Finding the strain along [0001] under uniaxial stress that gives ZrSiC2 (R3m) the wanted volume per atom

The task is to find the strain along [0001] under uniaxial stress that brings the volume per atom of ZrSiC2 (R3m) to 13.96 Å³, within 0.01 Å³, using SevenNet-l3i5 in SevenNet 0.13.0. Here the choice is fixed in advance: a run is possible at 0, +0.75, +1.5 and +2.25 % and at no other setting.

Starting with +2.25 %, the result is 14.07 Å³. Here is the reasoning. The value is too high, and stretching a crystal usually gives it more volume. Following that, we pick +0.75 % and get 13.96 Å³. So we are within the tolerance of the target and can stop here.